Determination of the biaxial strain in the (11-20) plane at which NbVCN (P3m1) attains a target Fermi velocity

For NbVCN (P3m1), the biaxial strain in the (11-20) plane giving a Fermi velocity of 3.550 ×10⁵ m/s, with a tolerance of 0.010 ×10⁵ m/s, was searched for. The calculations were carried out at the PBEsol level using PySCF 2.15.1. The geometries used were obtained from a preceding relaxation with PBE. Only the settings -1.5, 0, +1.5 and +3 % can be used for the runs.

At +1.5 %, a value of 3.463 ×10⁵ m/s was obtained in the first run. With the value below the target and only one run available, a second point was required. At 0 %, 3.555 ×10⁵ m/s was obtained. This lies within the tolerance, and the search is ended.